Among 9 crystals of space group R3m that contain boron, we look for one with a density of states near the Fermi level of 0.641 states/eV per atom, to within 0.020 states/eV per atom. Candidates are calculated one after another with LDA in SIESTA. The geometries come from an earlier relaxation with PBEsol. The table below gives the known mean atomic mass of each candidate.

| candidate | mean atomic mass (u) |
|---|---|
| AlB3As2N2 | 29.7 |
| Li3Ti2Ir3B | 78.2 |
| Li3Hf2Ir3B | 107.3 |
| InBAs2 | 68.9 |
| Li3Nb2Ir3B | 88.2 |
| Li3Zr2Ir3B | 87.9 |
| GaB3As2N2 | 35.0 |
| InBSbN | 65.3 |
| InBAsN | 53.6 |

In earlier results for crystals of space group R3m that contain boron, the mean atomic mass and the density of states near the Fermi level mostly rise together: a higher mean atomic mass, a higher density of states near the Fermi level. This trend guides the search among the candidates. For Li3Nb2Ir3B, the first candidate, the calculated density of states near the Fermi level is 0.533 states/eV per atom. The value is below the target. The next candidate, Li3Hf2Ir3B, has a higher mean atomic mass of 107.3 u and yields 0.627 states/eV per atom. This crystal meets the target 0.641 states/eV per atom within the tolerance, so it is the one sought. The search ends after two runs.